# Which of the crystals of space group P3m1 reaches a target entropy at 298 K

The question is which of 12 crystals of space group P3m1 has an entropy at 298 K of 34.6 J/(K·mol of atoms), within 0.7 J/(K·mol of atoms). To answer it, the entropy at 298 K is calculated with PET-OMAD-S in UPET, one candidate after the other. Earlier calculations give the mean nearest-neighbour distance for every candidate, as shown in the table.

\begin{tabular}{lr}
\hline
candidate & mean nearest-neighbour distance (Å) \\
\hline
Zn2CdTeS2 & 2.4236 \\
MgCd2Te2Se & 2.7112 \\
AlGaSbP & 2.4354 \\
Si3Ge & 2.3660 \\
CaGeBH & 1.7231 \\
Al2SbAs & 2.5198 \\
ZnCdSe2 & 2.4920 \\
Zn2TeS & 2.4218 \\
AlGa3P4 & 2.3556 \\
Al2GaP3 & 2.3624 \\
AlBSbP & 2.1488 \\
Al2GaAs2P & 2.4104 \\
\hline
\end{tabular}

The choice here is guided by earlier results for crystals of space group P3m1: a larger mean nearest-neighbour distance mostly comes with a higher entropy at 298 K.

We start with Al2GaP3, which gives 23.5 J/(K·mol of atoms).

To bring the value up, the search moves to a larger mean nearest-neighbour distance. With 2.7112 Å, MgCd2Te2Se is chosen, and it gives 43.5 J/(K·mol of atoms).

Next comes Al2SbAs, whose mean nearest-neighbour distance of 2.5198 Å is closest to the linear estimate of 2.5560 Å. Its result is 31.3 J/(K·mol of atoms).

No match was found. The expected mean nearest-neighbour distance lies between 2.5198 Å and 2.7112 Å, based on the results collected and on the rule that steered the search. None of the candidates not yet tried falls inside this interval. The one that came closest was Al2SbAs, with 31.3 J/(K·mol of atoms).